Crystals of space group I-4: selection by minimum direct gap

Calculations with PW91 in SIESTA 5.4.2, made for one candidate at a time, are used to identify which of 9 crystals of space group I-4 has a minimum direct gap of 1.438 eV, within 0.050 eV. For each candidate, the formation energy is known from earlier calculations and is given here.

```
candidate,formation energy (eV/atom)
CaGa2Se4,-1.0302
Ga2HgSe4,-0.6151
AlGaIn2N4,-0.5806
ZnGa2Se4,-0.6829
AlIn2BN4,-0.6237
Si5GeN8,-0.9484
AlIn4P5,-0.3313
AlIn2SbN4,-0.1494
Ga2CdSe4,-0.6576
```

Earlier results for crystals of space group I-4 show that those with a higher formation energy mostly have a smaller minimum direct gap, and this guides the choice.

First in line is Ga2CdSe4. Its calculated minimum direct gap is 1.322 eV.

Since the result falls short of the target, the next candidate is ZnGa2Se4, with a lower formation energy of -0.6829 eV/atom. Its result is 1.389 eV.

In total two runs were needed to find the crystal that was looked for.